Calculations with r2SCAN+D3(BJ) in the unnamed code were used to find at which strain along [1-100] under uniaxial stress the uniaxial stress of NiO2 (CdI2 type) came to -2.7 GPa, within 0.6 GPa. The settings open to the runs were limited to -1.6, -0.8, +0.8 and +1.6 %.

The first calculation was done at +0.8 % and gave 2.8 GPa. At this point the result was too high. It is known that more stretching needs more tensile stress, so the search moved to -1.6 %. This gave -5.8 GPa. The straight line through the two latest points met the target at about -0.73 %. At -0.8 %, the nearest available setting, the result was -2.9 GPa. The result matched the target of -2.7 GPa within the tolerance, and no further runs were made.

The table below gives the full list of runs described above, ordered as they were made.

| strain (%) | uniaxial stress (GPa) |
|---|---|
| 0.8 | 2.8 |
| -1.6 | -5.8 |
| -0.8 | -2.9 |